**Controlling the volume per atom of Si5Ge3C4 (Pm) through the biaxial strain in the (100) plane**

We searched for the biaxial strain in the (100) plane that brought the volume per atom of Si5Ge3C4 (Pm) to 13.51 Å³, within 0.02 Å³, using PET-OMAD-S calculations performed with UPET 0.3.1. The grid of settings comprised -1.6, -0.8, 0, +0.8 and +1.6 % only.

A first calculation was made at 0 % and gave 13.41 Å³.

The result was too low. It is known that stretching a crystal usually gives it more volume. The search therefore moved to +1.6 %, and this run gave 13.64 Å³.

From the last two points, a linear estimate put the target at roughly +0.70 %. The closest setting, +0.8 %, was used next and gave 13.52 Å³.

The value was within the tolerance, and the search was complete after three runs.